Which of 9 crystals of space group I4mm that contain oxygen has a volume per atom of 11.471 Å³, within 0.200 Å³? Candidates are calculated one after another with MACE-MPA-0+D3(BJ), run in MACE 0.3.16.

The mean atomic mass of each candidate is already known and is listed below.

| candidate | mean atomic mass (u) |
|---|---|
| BaBiBrO2 | 91.6 |
| YGaPbO4 | 61.4 |
| BaSrZr2O6 | 50.3 |
| YMgGaO4 | 35.3 |
| ScBiTeO2 | 82.7 |
| AlInO2 | 43.4 |
| Sr2CaHf2O7 | 57.0 |
| ScBiSeO2 | 73.0 |
| ScBiSO2 | 63.6 |

The choice was guided by earlier results for crystals of space group I4mm that contain oxygen: where the mean atomic mass is higher, the volume per atom is mostly larger as well.

A first calculation, for BaSrZr2O6, gives 14.893 Å³. The result is too high, so a crystal with a lower mean atomic mass is taken next: YMgGaO4, with 35.3 u. It gives 11.514 Å³. The crystal sought has been found.